**Tuning the minimum direct gap of Au5HCl4 (I4/mmm) by pressure**

At which pressure does the minimum direct gap of Au5HCl4 (I4/mmm) equal 1.23 eV, within 0.01 eV? The question is answered by B3LYP calculations in the unnamed code. These calculations used structures relaxed in advance with r2SCAN+D3(BJ). The admissible settings for a run are limited to 0, 1.5, 3 and 4.5 GPa.

The search begins at 1.5 GPa, where the result is 1.26 eV. With the value too high and the trend unknown, the next run is placed at 3 GPa, giving 1.33 eV.

The direction of the last step was wrong. A run at 0 GPa, on the opposite side, yields 1.23 eV. This meets the target: at 0 GPa the value is 1.23 eV, after three runs.